Which of 11 crystals that contain mercury has a minimum direct gap of 1.9 eV (tolerance 0.1 eV)? Candidates are evaluated sequentially with HSE06@PBE in GPAW. Crystal structures were relaxed beforehand with PBEsol.

The mean atomic mass of each candidate is known beforehand and listed below.

| candidate | mean atomic mass (u) |
|---|---|
| MgZn3Hg2S6 (Cm) | 67.8 |
| CdHgS2 (P-4m2) | 94.3 |
| In2HgSe4 (Aem2) | 106.6 |
| BaHgCl2F2 (R-3m) | 74.5 |
| Be2CdHgS4 (P3m1) | 57.4 |
| MgHgS2 (P3m1) | 72.3 |
| Hg3AsSe4I (P6_3mc) | 124.4 |
| Li4Hg2SiGeO8 (Pm) | 41.1 |
| Ba2HgB2O6 (R-3m) | 53.9 |
| ZnHgTeSe (P2) | 118.1 |
| BaHg2Si2S7 (Pc) | 68.3 |

Earlier results for crystals that contain mercury show that a higher mean atomic mass mostly accompanies a smaller minimum direct gap. This trend guides the choice of candidates.

Initial candidate: MgHgS2, with 1.7 eV. The result is too low. Next is a crystal with a lower mean atomic mass: MgZn3Hg2S6, with 67.8 u. It gives 2.0 eV. The crystal therefore matches the target of 1.9 eV within tolerance, after two runs.